# Tuning of Si9Pb (I-4) toward a target band gap by means of the shear strain between [110] and [001]

The aim is to identify the shear strain between [110] and [001] for which the band gap of Si9Pb (I-4) equals 0.574 eV to within 0.020 eV. This is addressed by calculations with VASP at the r2SCAN level. Only the settings 0, +1.8, +3.6 and +5.4 % could be sampled in the runs.

The initial run is performed at 0 % and gives 0.664 eV.

Since the value at the extreme setting used first was too high, the search was continued on the only remaining side, with +1.8 %. A value of 0.581 eV was obtained. This result meets the target within the tolerance. The search was accordingly concluded, two runs having been made in all.